Calculations with rigid-ion Morse, performed in LAMMPS 22 Jul 2025, are used to locate the biaxial strain in the (0001) plane at which ScZnAlO4 (R3m) has a minimum optical phonon frequency of 135.11 cm⁻¹, within 0.40 cm⁻¹. Within this study, a crystal can be computed at -1, 0, +1 and +2 % only.

The first run, at 0 %, gives 129.85 cm⁻¹.
The result is too low. To learn which way the value moves, a second calculation is made at +1 %, which returns 132.60 cm⁻¹.
On a linear estimate from the last two runs, the target lies near +1.9 %. The nearest setting on offer is +2 %, with a result of 135.00 cm⁻¹.
This meets the target within the tolerance, and three runs were needed in all.